At which biaxial strain in the (001) plane does LaAlO3 (cubic perovskite) reach a mean nearest-neighbour distance of 2.0483 Å, within 0.0010 Å? I worked this out with PET-MAD-S 1.6 calculations in UPET. Runs are possible at -2, -1, 0, +1 and +2 % and at no setting in between.

Starting at 0 %, the calculation gave 2.0446 Å.

With the current value too low, and given that stretching a crystal usually moves its atoms apart, the sensible next step was +1 %. It produced 2.0479 Å. Since that falls inside the tolerance, no further runs were needed. In total it took two runs.